Finding a crystal with a given change in volume per atom among calcium-doped crystals

There are 14 calcium-doped crystals to choose from. The aim is a change in volume per atom of 3.53 %, within 0.20 %. Candidates are calculated one after the other with r2SCAN in VASP.

The table below gives the distance to the site's neighbours of each candidate, taken from earlier calculations.

```json
[
  {"candidate": "KHF2", "crystal structure": "I4/mcm", "defect": "Ca-doped, cell of 32 atoms", "mean distance to neighbours (Å)": 2.40},
  {"candidate": "Y2ScGaN4", "crystal structure": "R-3m", "defect": "Ca-doped, cell of 32 atoms", "mean distance to neighbours (Å)": 2.43},
  {"candidate": "Sr2GeS4", "crystal structure": "P2_1/m", "defect": "Ca-doped, cell of 28 atoms", "mean distance to neighbours (Å)": 2.99},
  {"candidate": "BaH2", "crystal structure": "Pnma", "defect": "Ca-doped, cell of 24 atoms", "mean distance to neighbours (Å)": 2.64},
  {"candidate": "InCuSe2", "crystal structure": "I-42d", "defect": "Ca-doped, cell of 32 atoms", "mean distance to neighbours (Å)": 2.78},
  {"candidate": "IrO2", "crystal structure": "P4_2/mnm", "defect": "Ca-doped, cell of 24 atoms", "mean distance to neighbours (Å)": 2.17},
  {"candidate": "YAsO4", "crystal structure": "I4_1/a", "defect": "Ca-doped, cell of 24 atoms", "mean distance to neighbours (Å)": 2.42},
  {"candidate": "LiTaO3", "crystal structure": "R3c", "defect": "Ca-doped, cell of 40 atoms", "mean distance to neighbours (Å)": 2.39},
  {"candidate": "LaB6", "crystal structure": "Pm-3m", "defect": "Ca-doped, cell of 56 atoms", "mean distance to neighbours (Å)": 3.04},
  {"candidate": "YSb", "crystal structure": "zinc blende", "defect": "Ca-doped, cell of 32 atoms", "mean distance to neighbours (Å)": 3.14},
  {"candidate": "K2AuBr4", "crystal structure": "P4/mmm", "defect": "Ca-doped, cell of 28 atoms", "mean distance to neighbours (Å)": 3.12},
  {"candidate": "NaLaTi2O6", "crystal structure": "I-42m", "defect": "Ca-doped, cell of 40 atoms", "mean distance to neighbours (Å)": 2.70},
  {"candidate": "Mg2Si", "crystal structure": "antifluorite", "defect": "Ca-doped, cell of 24 atoms", "mean distance to neighbours (Å)": 2.83},
  {"candidate": "BaSi2", "crystal structure": "P6/mmm", "defect": "Ca-doped, cell of 36 atoms", "mean distance to neighbours (Å)": 3.41}
]
```

For calcium-doped crystals, earlier results indicate that the distance to the site's neighbours and the change in volume per atom tend to move in opposite directions. This informs which candidate to try.

First, Ca-doped BaSi2 is calculated. Its change in volume per atom is −1.35 %. Too low. We move to a smaller distance to the site's neighbours and select Ca-doped BaH2, with 2.64 Å. There the value is −4.64 %. The rule of thumb fails for Ca-doped BaH2. Its result lies further from the target. So the distance to the site's neighbours is only a partial guide, and the search continues. Because the value is below the target, Ca-doped IrO2 is tried next, since its distance to the site's neighbours of 2.17 Å is smaller. It returns 3.68 %. This meets the target. The value for Ca-doped IrO2 is 3.68 %, close enough to 3.53 %. The search took three runs.